At which biaxial strain in the (001) plane does the strain normal to the plane of Ta (bcc) reach -1.94 %, within 0.20 %? optB88-vdW calculations in CP2K answer this. Calculations are limited to the settings -1.5, -0.75, +0.75 and +1.5 %.

The first run, at +0.75 %, gives -0.93 %.
The value so far is too high. Since a crystal that is stretched in a plane usually gets thinner across it, the next setting is +1.5 %, which gives -1.83 %.
The result is close enough to -1.94 %, and the search ends here.